## Finding the biaxial strain in the (0001) plane that gives NiO (R-3m) a chosen volume per atom

This page records a search for the biaxial strain in the (0001) plane at which the volume per atom of NiO (R-3m) comes to 9.546 Å³, with a tolerance of 0.030 Å³. All runs use rigid-ion Morse in LAMMPS 22 Jul 2025. Only the settings -1.5, 0, +1.5 and +3 % are available for runs.

The search begins with a run at −1.5 %, giving 9.008 Å³. The current value is too low. It is known that stretching a crystal usually gives it more volume, so +1.5 % is the sensible next step. The run at +1.5 % gives 9.377 Å³. On a straight line through the two most recent points, the target would be met at about +2.9 %. The closest available setting, +3 %, gives 9.560 Å³. That is close enough to the target of 9.546 Å³, and the search stops after three runs.